In this example we search 9 crystals with the zinc-blende structure for one with a band gap of 1.2 eV, within 0.1 eV. Each candidate's band gap is calculated in turn with r2SCAN+D4 in VASP. Before these calculations, the crystal structures were relaxed with a different method, PBEsol. For every candidate we already know the mean atomic mass, as shown in the following table.

| candidate | mean atomic mass (u) |
|---|---|
| SiC | 20 |
| CdTe | 120 |
| BeTe | 68 |
| HgTe | 164 |
| BeSe | 44 |
| GaSb | 96 |
| GaAs | 72 |
| ZnTe | 96 |
| BeS | 21 |

Among crystals with the zinc-blende structure, a higher mean atomic mass has mostly gone with a smaller band gap in earlier results, and this helps us decide what to try next.

1. We begin with BeTe, which gives a band gap of 2.3 eV.
2. We are above the target, so we go to CdTe, whose mean atomic mass is higher at 120 u. This gives 1.3 eV.

This lies within the tolerance, so we have found our crystal after two runs.